## Finding the share of As replaced by P that gives AlAs (zinc blende) the wanted lattice parameter a

At which share of As replaced by P does the lattice parameter a of AlAs (zinc blende) reach 5.685 Å, within 0.010 Å? We answer this with calculations using PBEsol in GPAW. We can only run the calculations at the following settings: 0, 25, 50, 75 and 100 %. Values in between are not available.

We start at 25 % and get 5.631 Å.

Too low. To see which way the value moves, we need a second run, this time at 0 %. It gives 5.685 Å.

This falls within the tolerance, so the search is finished.